The question here is which of 11 crystals that contain hafnium has an elastic constant C11 of 107.6 GPa, within 4.0 GPa, where the elastic constant C11 is calculated with PBE+D3(BJ) in VASP one candidate at a time.

Below is the mean nearest-neighbour distance of every candidate as obtained in earlier calculations.

\begin{tabular}{lrr}
\hline
candidate & structure & mean nearest-neighbour distance (Å) \\
\hline
HfTeSe & P3m1 & 2.732 \\
HfTe2 & P6\_3mc & 2.871 \\
Zr3HfP4I4 & P3m1 & 2.682 \\
Hf3SeS5 & R3 & 2.548 \\
HfPI & P3m1 & 2.675 \\
Hf2TeSeS2 & P3m1 & 2.613 \\
Hf3Se5S & P3m1 & 2.637 \\
HfMoS4 & P-6m2 & 2.474 \\
HfSe2 & P6\_3mc & 2.666 \\
HfTeS & R3m & 2.646 \\
HfSiSe & P4/nmm & 2.660 \\
\hline
\end{tabular}

To pick candidates, we rely on what earlier results for crystals that contain hafnium show: those with a larger mean nearest-neighbour distance mostly have a lower elastic constant C11.

Starting with HfMoS4, the elastic constant C11 is 171.8 GPa.

That is too high, so a crystal with a larger mean nearest-neighbour distance is next: Hf2TeSeS2, whose mean nearest-neighbour distance is 2.613 Å. It gives 108.8 GPa.

This is the crystal we were looking for, so the search ends here, after two runs.